Finding the share of Si replaced by Ge at which Pd3PtSi4 (Cmc2_1) reaches a target lattice parameter b

To find the share of Si replaced by Ge that brings the lattice parameter b of Pd3PtSi4 (Cmc2_1) to 12.130 Å (tolerance 0.010 Å), we ran a series of PBEsol calculations in GPAW. Within this study, runs can be made at 0, 25, 50, 87.5 and 100 % and at no other setting.

A first calculation at 50 % results in 12.215 Å.

This is too high. Since one run does not show which direction to take, a second run was made at 87.5 %, giving 12.304 Å.

A straight line through the last two runs reaches the target at about 14 %. The nearest available setting, 25 %, gives 12.131 Å.

No further settings were tried, as this value falls within the tolerance. The search thus required three runs.